Identifying, among crystals of space group P6_3/mmc that contain silicon, a crystal with the required transverse speed of sound

Calculations with SevenNet, using SevenNet-l3i5, are performed candidate by candidate in order to find which of 8 crystals of space group P6_3/mmc that contain silicon has a transverse speed of sound of 2.10 km/s, within 0.04 km/s.

The table below gives the mean atomic mass of each candidate, which is known in advance.

| candidate | mean atomic mass (u) |
|---|---|
| CoIrSi | 93.08 |
| LaRu3SiGe | 90.47 |
| CoPtSi | 94.03 |
| CoPdSi | 64.48 |
| CdNi2Si | 64.47 |
| NiPtSi | 93.95 |
| MgNi2Si | 42.44 |
| LiNi2Si | 38.10 |

In earlier results for crystals of space group P6_3/mmc that contain silicon, the mean atomic masses and transverse speeds of sound have mostly moved in opposite directions, a higher mean atomic mass usually meaning a lower transverse speed of sound. The selection follows this pattern.

First in line is LaRu3SiGe, with a calculated transverse speed of sound of 2.49 km/s. The next candidate, CoPtSi, has a higher mean atomic mass, namely 94.03 u, since the last result was too high. Its value is 2.09 km/s. This crystal therefore meets the requirement, and the search is complete.